Picking from crystals that contain antimony a crystal with the right volume per atom

I looked for one of 11 crystals that contain antimony with a volume per atom of 14.937 Å³ within 0.700 Å³, calculating the candidates one by one with MS2 in VASP. The mean atomic mass of each candidate, which was already available, is shown in the table that follows.

| candidate | mean atomic mass (u) |
|---|---|
| Li2TaSbO6 (P4/m) | 41.3 |
| GaInSb2 (C222) | 107.0 |
| Na3Sb (P6_3/mmc) | 47.7 |
| Al2BSb2As (P3m1) | 63.9 |
| K2SrSb2O7 (I4/mmm) | 43.4 |
| In2SbP (P-4m2) | 95.6 |
| Al2GaSb2As (P3m1) | 73.7 |
| InSb (wurtzite) | 118.3 |
| Al3InSb4 (P-43m) | 85.4 |
| AlGa2Sb2As (Imm2) | 80.8 |
| GaBSbN (Pmn2_1) | 54.1 |

Past results for crystals that contain antimony show the mean atomic mass and volume per atom rising together for the most part, with a higher mean atomic mass generally meaning a larger volume per atom. That shaped the order of the search.

I started with AlGa2Sb2As, which came out at 26.524 Å³.

Being above the target, this pointed towards a lower mean atomic mass, so I took Li2TaSbO6 next, with a mean atomic mass of 41.3 u, and got 11.193 Å³.

Going by a straight line through the last two results, the target should lie at a mean atomic mass near 50.9 u. I chose Na3Sb (47.7 u), the closest of those not yet tried, and got 28.501 Å³.

A linear estimate based on the last two runs points to a mean atomic mass of about 42.7 u, so I took K2SrSb2O7, whose mean atomic mass of 43.4 u is the nearest remaining. It gave 14.323 Å³.

This crystal fits the target, so no further candidates needed checking.